### Which share of Ca replaced by Sr brings Ca3BiN (Pm-3m) to the target density?

We want the share of Ca replaced by Sr that brings the density of Ca3BiN (Pm-3m) to 5.30 g/cm³, allowing 0.04 g/cm³ either way. Calculations with PBEsol in ABINIT settle this. We can only run the calculation at 0, 33.3, 66.7, 83.3 and 100 %.

The starting point is 66.7 %, with a result of 5.59 g/cm³. The result is too high, and with just one run the direction is unclear. We therefore try 83.3 %, which gives 5.72 g/cm³. The linear estimate from the last two runs is about 30 %. The nearest setting we can use is 33.3 %, and it gives 5.31 g/cm³. That is inside the tolerance for a target of 5.30 g/cm³, so we stop after three runs.